### Choosing the pressure for In5Sb3As2 (R3m) to reach a set density

The target is a density of 5.88 g/cm³ for In5Sb3As2 (R3m), to within 0.01 g/cm³. Runs with PET-OMAD-S in UPET 0.3.1 at different values of the pressure are used to locate it. Only the settings 0, 0.5, 1 and 2 GPa were available for the runs.

A first calculation at 0 GPa gives a value of 5.65 g/cm³. Because pressure raises the density, a result that is too low tells us which side of the range to try next. We therefore choose 0.5 GPa and obtain 5.71 g/cm³. A straight line through the last two runs reaches the target at about 1.92 GPa. The nearest available setting is 2 GPa, which gives 5.88 g/cm³. The search is therefore complete after three runs.